Using VASP at the PBE level, we search for the share of As replaced by P at which the volume per atom of Ga2SbAs (P3m1) equals 25.722 Å³ within 0.080 Å³. The set of settings at which runs were possible comprises 0, 33.3, 66.7 and 100 % and no others.

The first run, at 33.3 %, gives 26.308 Å³. This value is too high, and since a single run does not indicate the direction of change, a second run is made at 0 %. It gives 26.864 Å³.

A linear estimate from the last two runs gives about 68 %. The nearest setting that can be used is 66.7 %, yielding 25.773 Å³. This meets the target: at 66.7 %, the value is 25.773 Å³, after three runs in total.